We search 10 crystals that contain nickel for one with a density of 9.6 g/cm³, give or take 0.1 g/cm³, running PBEsol in GPAW for one candidate at a time. We already have the mean atomic mass of each candidate, listed here:

| candidate | structure | mean atomic mass (u) |
|---|---|---|
| Al2NiPt | P2_1 | 76.9 |
| HfTi2Ni2Si3 | Pm | 59.5 |
| InCo2Ni | Cmmm | 72.8 |
| Ni2Si | P6_3/mmc | 48.5 |
| CoNiSi2 | P2_1 | 43.4 |
| LaNiCu4 | Cmmm | 75.3 |
| CoNi3SiGe3 | Pm | 60.1 |
| CoNiSi4 | R-3m | 38.3 |
| Zr2NiPtSn2 | R3m | 112.3 |
| CoNiRu2 | P-6m2 | 79.9 |

For crystals that contain nickel, earlier results link a higher mean atomic mass to a higher density in most cases. That guides which candidate comes next. We begin the search at HfTi2Ni2Si3, which yields 6.9 g/cm³. Too low. We pick CoNiRu2 with a higher mean atomic mass of 79.9 u and obtain 11.1 g/cm³. We fit a straight line to the last two results and find a mean atomic mass of about 72.6 u. Among the rest, InCo2Ni (72.8 u) is nearest. It gives 9.5 g/cm³. The result meets the target of 9.6 g/cm³, so this crystal is the answer.